### Identifying, among crystals of space group P-3m1, a crystal with a specified Debye temperature

The aim here is to identify, among 11 crystals of space group P-3m1, a crystal whose Debye temperature equals 357.7 K within 20.0 K. Candidates are calculated one after another with PET-OMat-S in UPET. For each candidate, the volume per atom has been determined in earlier calculations. These values are collected below.

| candidate | volume per atom (Å³) |
|---|---|
| Ga2Pt9Sn | 15.79 |
| BaCaLi2Bi2 | 29.87 |
| Cr4WMo3N8 | 9.28 |
| CoRu2Si6 | 14.46 |
| Mg2CrMoN4 | 9.27 |
| Ge3SeS2 | 20.97 |
| Al2CuRu3 | 13.33 |
| Ga3Fe3Co4Ni2 | 11.80 |
| HfNb2CN2 | 11.48 |
| NbMnAs2 | 16.97 |
| AlIn2As3 | 22.03 |

Among crystals of space group P-3m1, a larger volume per atom has in earlier results mostly gone together with a lower Debye temperature. The search draws on this tendency.

Ga2Pt9Sn is calculated first and gives 247.3 K. Being too low, this value points to a crystal with a smaller volume per atom. Ga3Fe3Co4Ni2, with 11.80 Å³, is calculated next and gives 338.9 K. With this value, the crystal meets the target of 357.7 K and the search is complete after two runs.